For ReW2MoS8 (single layer), the question is which share of S replaced by Se gives a lattice parameter a of 3.2213 Å, within 0.0060 Å. Calculations with PBEsol, run in the unnamed code, are used to answer it. The runs were limited to 0, 12.5, 50, 87.5 and 100 %, and any answer has to be chosen from among these settings.

We begin at 0 %, where the calculation gives 3.1452 Å. Run one used an extreme setting and fell short of the target. With only one direction left to try, 12.5 % came next and gave 3.1786 Å. Since the last step helped but fell short, we move further, to 50 %, where the value is 3.2231 Å. This is close enough to 3.2213 Å to stop, after three runs in total. An interpolation between the runs puts the exact value of 3.2213 Å at about 48.5 %.